This entry searches 10 crystals that contain cadmium for one with a band gap of 1.8 eV, within 0.1 eV. Each candidate is calculated in turn with PBE+D3 in VASP 6.6.1. Before these calculations, all structures had been relaxed with PBEsol. Below is the mean atomic mass of each candidate, known beforehand.

| candidate | structure | mean atomic mass (u) |
|---|---|---|
| In2CdSe4 | I-42m | 94 |
| Ba2CdAs2 | Cmc2_1 | 107 |
| Cd2Hg2TeSe2S | Pm | 118 |
| Cd4Se3S | Cm | 90 |
| Zn2CdHgS4 | Cm | 72 |
| Zn3CdS4 | Pm | 55 |
| Zn5CdS6 | P3m1 | 53 |
| Be3CdO4 | Amm2 | 25 |
| Cd2HgSeS2 | P3m1 | 95 |
| K2Ga3Cd3 | R3m | 78 |

The choice here is guided by earlier results for crystals that contain cadmium, where a higher mean atomic mass has mostly come with a smaller band gap.

1. Starting with In2CdSe4, the calculation gives 0.8 eV.
2. Too low. Moving to a lower mean atomic mass, the next choice is Zn3CdS4 (55 u), which yields 1.8 eV.

That is close enough to 1.8 eV, which makes this the crystal the search was after.